Finding the share of I replaced by Br that gives Mg2PbI6 (R3m) a target density

For Mg2PbI6 (R3m), we seek the share of I replaced by Br at which the density equals 4.737 g/cm³ within 0.030 g/cm³, using PET-OMat-S+D3(BJ) calculations in UPET 0.3.1. For reference, the available settings are 0, 8.3, 50, 83.3 and 100 %, and no others.

A first run is made at 100 %. The result is 4.689 g/cm³.

Since the first run already used the outermost setting and fell short, only one side of the range is left to try. With 50 %, the value comes out at 4.957 g/cm³.

From the last two runs, a linear estimate gives roughly 91.0 %. The next run is at 83.3 %, the nearest available setting, with a result of 4.757 g/cm³.

This lies within the tolerance, so the search ends after three runs.